## On the biaxial strain in the (0001) plane required for a prescribed volume per atom of SrNi2Ag3 (P6/mmm)

This study seeks the biaxial strain in the (0001) plane that brings the volume per atom of SrNi2Ag3 (P6/mmm) to 17.826 Å³, within 0.020 Å³, by means of PBEsol calculations with VASP 6.6.1. In the present work, only the settings -1, -0.5, 0, +0.5 and +1 % were accessible to calculation.

The search starts at 0 % and returns 17.937 Å³. The value obtained so far is too high. Since stretching a crystal usually gives it more volume, the next run used -0.5 %, which gave 17.826 Å³. With this result inside the tolerance, the search is complete after two runs in total.